YPtSb (half-Heusler): the biaxial strain in the (001) plane is sought at which the density equals 9.088 g/cm³ within 0.020 g/cm³. Runs use PET-OMat-S in UPET 0.3.1. The available settings are limited to -2, -1, 0, +1 and +2 %.

Run 1 at 0 % yields 9.309 g/cm³. The last result was too high. Given that stretching a crystal usually lowers its density, +2 % is chosen next. It yields 9.093 g/cm³. This is within tolerance. The search ends.